### Locating the strain along [001] under uniaxial stress at which Pb7SeS6 (C2/m) attains a target mean nearest-neighbour distance

At which strain along [001] under uniaxial stress does Pb7SeS6 (C2/m) attain a mean nearest-neighbour distance of 3.0228 Å (tolerance 0.0005 Å)? This is addressed with PBE calculations performed in CP2K 2026.2. Calculations are available only at the following settings: -1, 0, +1 and +2 %.

An initial run at 0 % gives 3.0202 Å. The result so far is too low. Given that stretching a crystal usually moves its atoms apart, +1 % is chosen next and yields 3.0231 Å.

With this result inside the tolerance, the search concludes after two runs. Interpolating between the calculated points, 3.0228 Å is reached at about +0.90 %.